The question here: at what pressure does the lattice parameter c of Ag4TeSe (Pc) reach 8.939 Å, within 0.004 Å? We answer it with r2SCAN calculations in VASP. Keep in mind that the runs are limited to 0, 0.5, 1 and 1.5 GPa.

The first run, at 0 GPa, gives 8.966 Å. We are too high at the moment. Recall that pressure usually shortens the lattice parameters. Following that, we try 0.5 GPa next, which gives 8.939 Å. This is within the tolerance, and no further runs are needed.